Among 12 crystals of two elements, we look for one whose effective hole mass equals 0.56 mₑ within 0.07 mₑ. FLEUR MaX-R8.1 calculates the effective hole mass at the revPBE level for one candidate at a time. The crystal structures come from an earlier relaxation with PBE.

Earlier calculations supply the minimum direct gap for every candidate. The table collects these values.

```
candidate    structure  minimum direct gap (eV)
TiO2          fluorite                      1.8
TlBr       zinc blende                      3.2
B6Sb              R-3m                      2.3
CdF2          fluorite                      3.6
ZrO2          fluorite                      3.8
MgF2          fluorite                      7.0
TlI        zinc blende                      3.0
CaF2          fluorite                      7.7
GaN           wurtzite                      1.8
ZnS        zinc blende                      2.1
TlCl       zinc blende                      3.5
HfO2          fluorite                      3.9
```

The choice draws on earlier results for crystals of two elements: where the minimum direct gap is larger, the effective hole mass is mostly larger as well.

Starting with CdF2, we obtain 2.81 mₑ. That is too high, so the next candidate has a smaller minimum direct gap: TiO2, at 1.8 eV. It gives 0.57 mₑ. That value meets the target, which identifies this crystal and ends the search.